# Tuning the minimum direct gap of La2SO2 (P-3m1) through the strain along [1-100] under uniaxial stress

To find the strain along [1-100] under uniaxial stress at which La2SO2 (P-3m1) attains a minimum direct gap of 3.27 eV, within 0.01 eV, we performed a series of LDA calculations with CP2K. Since runs are possible only at -3, -2, -1 and 0 %, the answer is restricted to these values.

We began at 0 %, where the calculation yields 3.36 eV. With the first run at the edge of the range giving too high a value, the search could continue in one direction only, and the run at -1 % then gave 3.32 eV.

The straight line defined by the last two results crosses the target at approximately -2.2 %, so the next run was made at -2 %, the nearest available setting. It yields 3.27 eV. The result is thus within the tolerance, and the search concluded after three runs in total.